For GaIn3P4 (Pm) I looked for the share of In replaced by Al that gives a mean nearest-neighbour distance of 2.3688 Å, accepting a deviation of up to 0.0050 Å. The calculations were done with PET-MAD-S 1.6 in UPET 0.3.1. Only the following settings can be run: 0, 33.3, 66.7 and 100 %.

The first run, at 0 %, gives 2.4609 Å. The first run was at the end of the setting range, and its value was too high. With only one direction left, I moved to 66.7 %, which gave 2.3844 Å. That step went the right way but not far enough, so I moved on to 100 %. It gives 2.3671 Å. This is close enough to the target of 2.3688 Å, and the search ends after three runs. An interpolation between the runs puts the exact value of 2.3688 Å at about 96.7 %.